**Search for the pressure that gives ZrHfW2Mo2 (Imm2) a target density**

The question is at which pressure the density of ZrHfW2Mo2 (Imm2) reaches 13.050 g/cm³, within 0.030 g/cm³. Calculations with PET-OMAD-S in UPET 0.3.1 answer it. The set of accessible settings is limited to 0, 3, 6 and 9 GPa.

The search starts at 0 GPa. The result is 12.855 g/cm³. The current value is too low. It is known that pressure raises the density. The next setting is chosen on that basis. The run uses 3 GPa. It gives 13.050 g/cm³. This matches the target of 13.050 g/cm³ closely enough. The search ends.